For 12 crystals of space group R3m, the aim was to find one with a mean nearest-neighbour distance of 2.058 Å, within 0.030 Å. The mean nearest-neighbour distance was obtained one candidate at a time, with PET-OMat-S in UPET. Known values of the mean atomic mass for all candidates are listed below.

<table>
<tr><th>candidate</th><th>mean atomic mass (u)</th></tr>
<tr><td>GaBSbN</td><td>54.1</td></tr>
<tr><td>Al3Ga4Sb7</td><td>86.6</td></tr>
<tr><td>MgCd3HgS5</td><td>72.2</td></tr>
<tr><td>Cd5SeS4</td><td>76.9</td></tr>
<tr><td>Mg5Zn3Se7S</td><td>56.4</td></tr>
<tr><td>GaInCdO4</td><td>51.6</td></tr>
<tr><td>Y2ScInN4</td><td>49.2</td></tr>
<tr><td>Si9Pb</td><td>46.0</td></tr>
<tr><td>Li3Zr2Ir3B</td><td>87.9</td></tr>
<tr><td>Al4Ga3As2N5</td><td>38.4</td></tr>
<tr><td>MnCuTeSe</td><td>81.3</td></tr>
<tr><td>AlBPN</td><td>20.7</td></tr>
</table>

Earlier results for crystals of space group R3m show that those with a higher mean atomic mass mostly have a larger mean nearest-neighbour distance, and this was used to guide the choice of candidates.

The first calculation was done for Li3Zr2Ir3B and gave a mean nearest-neighbour distance of 2.241 Å. Too high a result was obtained, and the next candidate, Cd5SeS4, was picked for its lower mean atomic mass of 76.9 u. Its result is 2.581 Å. The result for Cd5SeS4 moved away from the target, against the rule of thumb, so the mean atomic mass is not all that counts. The search was continued. To bring the result down, Al4Ga3As2N5 was taken next, as its mean atomic mass of 38.4 u is lower. It gave 2.065 Å. This agrees with the target of 2.058 Å within the tolerance, and the search was concluded with this crystal. In total, three runs were made.